In this example we had 14 crystals of two elements and wanted to find one with a volume per atom of 9.41 Å³, within 0.40 Å³. We calculated the volume per atom with vdW-DF3-opt2 in Quantum ESPRESSO 7.5, one candidate at a time. We already had the mean atomic mass of all candidates, as shown in the table below.

```
candidate	mean atomic mass (u)
BN (P6_3/mmc)	12.4
LiPd (CsCl type)	56.7
CdO (rock salt)	64.2
ZnS (zinc blende)	48.7
VGa (Cmcm)	60.3
H4C5 (P2_1/c)	7.1
TiS2 (rutile)	37.3
CuO (rock salt)	39.8
Au5Sn (R32)	183.9
ZrN (rock salt)	52.6
PtMo (Pmma)	145.5
Si5C (I-4m2)	25.4
NbO2 (I4_1/amd)	41.6
C5F4 (P2_1/c)	15.1
```

From earlier results we knew that, for crystals of two elements, the volume per atom mostly rose with the mean atomic mass. So when we needed a larger volume per atom, we looked at candidates with a higher mean atomic mass. Our first calculation was for NbO2, which gave 11.81 Å³. The result was above the target. We therefore picked H4C5, with a lower mean atomic mass of 7.1 u, and got 9.07 Å³. Since this matched the target of 9.41 Å³ closely enough, we had found the crystal we wanted.